**Finding the strain along [111] under uniaxial stress that gives BaSrTi2O6 (Fm-3m) the wanted volume per atom**

The volume per atom of BaSrTi2O6 (Fm-3m) should come to 12.47 Å³, within 0.02 Å³. I searched for the strain along [111] under uniaxial stress that does this, using rigid-ion Morse in LAMMPS 22 Jul 2025. The calculations can only be done at -3, -1.5, 0, +1.5 and +3 %, so those are the values to pick from.

The first run, at +1.5 %, gave 12.58 Å³. We are too high at this point. It is known that stretching a crystal usually gives it more volume. That points to −1.5 %, which gives 12.35 Å³. A linear estimate from the last two runs puts the target near +0.1 %. I used 0 %, the closest setting available. The result was 12.46 Å³. This lies within the tolerance of the target. The search took three runs.